Tuning the lattice parameter a of BaMg2Sb2 (P-3m1) by share of Sb replaced by As

The question is at which share of Sb replaced by As the lattice parameter a of BaMg2Sb2 (P-3m1) equals 7.912 Å, to within 0.020 Å. It is answered by LDA calculations carried out in Quantum ESPRESSO. Runs are available only at the following settings: 0, 25, 50, 75 and 100 %.

At 100 %, the calculated value is 7.654 Å.

Run 1 was made at an extreme setting, and its result was too low. The search therefore continues on one side only, with 50 %. Result: 7.915 Å.

This is within the tolerance, and the search ends.

An interpolated estimate for reaching exactly 7.912 Å is 50.6 %.